# Crystals of four elements screened for a target band gap

The task is to find a crystal among 13 crystals of four elements whose band gap is 3.3 eV. A deviation of 0.2 eV is allowed. We calculate one candidate after another with r2SCAN in VASP. The formation energy of each candidate was calculated earlier. The next table gives these values.

```
candidate,structure,formation energy (eV/atom)
Hf4Nb2CN5,P-3m1,-1.58
NaLiY2Te4,Cm,-1.54
Cs2LiLuCl6,R-3m,-2.43
ScV2GaO8,P-1,-2.72
Si2GeSnO8,P-1,-2.32
ZnHgSnTe3,Cm,-0.23
TiWSi2Ge2,Amm2,-0.19
ZrHf2TiO8,I-42m,-3.72
Na3LiTa4O12,R32,-2.92
Al2Ga5Bi3As4,R3m,-0.22
ZrHfGe2O6,Amm2,-2.57
TaAlCuPt,F-43m,-0.45
Cs2Pb2Br5Cl,I4/mmm,-1.62
```

Earlier data on crystals of four elements help here. In these, the band gap is mostly smaller where the formation energy is higher. This tells us which candidate to try.

First comes ZnHgSnTe3. The calculated band gap is 0.8 eV.

The last result is too low. We therefore try Cs2Pb2Br5Cl, whose formation energy of -1.62 eV/atom is lower. This gives 2.1 eV.

Draw a straight line through the last two points. It meets the target at a formation energy of about -2.90 eV/atom. We take Na3LiTa4O12, with -2.92 eV/atom, which gives 3.4 eV.

The tolerance is met. We have found the crystal we were looking for.